Problem: which of 11 films that contain scandium has an electron affinity of 2.517 eV, within 0.080 eV? We calculate the electron affinity one candidate at a time, with revTPSS in VASP. Before these calculations, all structures had been relaxed with PBE. We already know the band gap for every candidate from earlier calculations. They are collected in the following table.

| candidate | crystal structure | film | band gap (eV) |
|---|---|---|---|
| YSc2InN4(110) | – | 10 Å, In at the surface | 0.4 |
| YSc2GaN4(110) | – | 10 Å, Ga at the surface | 0.3 |
| Lu2Sc2SeO5(001) | – | 12 Å, Se at the surface | 0.5 |
| MgScGaO4(11-20) | R3m | 5.0 Å | 3.1 |
| ScGaN2(010) | Pmmn | 6.7 Å | 1.7 |
| YSc4N5(010) | Immm | 4.6 Å | 0.5 |
| Sc2GaN3(10-10) | P-3m1 | 8.2 Å | 0.8 |
| YScInN3(110) | I4mm | 9.5 Å | 0.8 |
| YSc2In2N5(110) | I4mm | 4.7 Å | 0.3 |
| YSc2AlN4(110) | – | 10 Å, Al at the surface | 0.4 |
| LuScO3(001) | – | 12 Å, O at the surface | 4.1 |

Among films that contain scandium, a larger band gap mostly goes with a smaller electron affinity. This is known from earlier results. It helps us choose the next candidate.

1. The first candidate is YScInN3(110). Its electron affinity comes out as 2.901 eV.
2. Too high. Next comes ScGaN2(010), with a larger band gap of 1.7 eV. It yields 2.482 eV.

The result agrees with the target 2.517 eV within the tolerance. The search ends with this crystal after two runs.